Runs in the unnamed code with PBE are used to find the biaxial strain in the (10-10) plane at which the strain normal to the plane of SrAuAs (P6_3/mmc) comes to 1.94 %, to within 0.20 %. Runs are possible only at -3, -1.5, +1.5 and +3 %.

At +3 %, the first calculation gives −1.70 %.

So far the result is too low. It is known that a crystal that is stretched in a plane usually gets thinner across it. The search therefore moves to −1.5 %, which gives 0.92 %.

A straight line through the two latest points meets the target at roughly −3.3 %. Next is −3 %, the nearest available, giving 1.90 %.

That is within the tolerance, so the search ends here.